Target lattice parameter a in crystals of the CsCl type: a candidate search

For 11 crystals of the CsCl type, the aim is to find one with a lattice parameter a of 3.85 Å (tolerance 0.03 Å). The lattice parameter a was obtained one candidate at a time, using r2SCAN in VASP.

The mean atomic mass is already known for every candidate and is listed below.

| candidate | mean atomic mass (u) |
|---|---|
| SnO | 67 |
| MoSe | 87 |
| SnSe | 99 |
| NaCu | 43 |
| CaO | 28 |
| CuF | 41 |
| InSe | 97 |
| PdGe | 90 |
| PbO | 112 |
| SnTe | 123 |
| ClO | 26 |

The choice was guided by a trend seen in earlier results for crystals of the CsCl type: a higher mean atomic mass mostly comes with a larger lattice parameter a.

For InSe, taken as the first candidate, 3.60 Å is obtained.

Too low a value is obtained, so the search moves to a higher mean atomic mass. SnTe, at 123 u, gives 3.85 Å.

This crystal is thus the one that was sought, found after two runs.